## A crystal with the target band gap among crystals of four elements

Which of these 11 crystals of four elements has a band gap of 1.48 eV, within 0.10 eV? I answered this with MS2 calculations in VASP, one candidate after another.

From earlier calculations I already have the formation energy for every candidate, listed below.

| candidate | structure | formation energy (eV/atom) |
|---|---|---|
| AlGaAsN | R3m | -0.29 |
| BaSn2PbO6 | P4/mmm | -2.02 |
| TaNbIn2O8 | P2 | -2.46 |
| KLiNb2O6 | R3 | -2.66 |
| Li2PbBiN | P4mm | -0.01 |
| GaBSbN | Pmn2_1 | 0.05 |
| Ca2SnPI3 | P4/mmm | -1.11 |
| Cd5Te2Se2S | Imm2 | -0.49 |
| TaW2MoN4 | Amm2 | -0.45 |
| Si5GeSnC5 | R3 | 0.09 |
| Al2InSb2As | P3m1 | -0.21 |

For crystals of four elements, earlier results suggest that the band gap is mostly smaller when the formation energy is higher. I pick the next candidate with this in mind. My first calculation is for Ca2SnPI3. The result is 0.00 eV. Too low, so I move to a lower formation energy and pick TaNbIn2O8 (-2.46 eV/atom). The result is 3.69 eV. To bring the value down I go to a higher formation energy: BaSn2PbO6 at -2.02 eV/atom gives 1.68 eV. I am closing this search without a match. From the results so far and the rule that guided the search, the crystal I am looking for should have a formation energy between -2.02 eV/atom and -1.11 eV/atom, but none of the untried candidates falls in that range. The closest result was that of BaSn2PbO6, at 1.68 eV.